# Finding the pressure that gives ZnCdSe2 (P3m1) the wanted band gap

The task here is to find the pressure at which ZnCdSe2 (P3m1) has a band gap of 1.380 eV, allowing 0.010 eV either way. The calculations use r2SCAN in the unnamed code. The settings at which I am able to carry out runs are 0, 2, 4 and 6 GPa.

At 0 GPa the calculation gives 1.236 eV. The first run sat at one end of the available settings and fell short. That leaves me settings on one side only. The next is 2 GPa, and it gives 1.313 eV. From the last two runs, a straight line suggests about 3.7 GPa. I take 4 GPa, the nearest available setting, which gives 1.380 eV. That is close enough to the target of 1.380 eV, and I stop after three runs.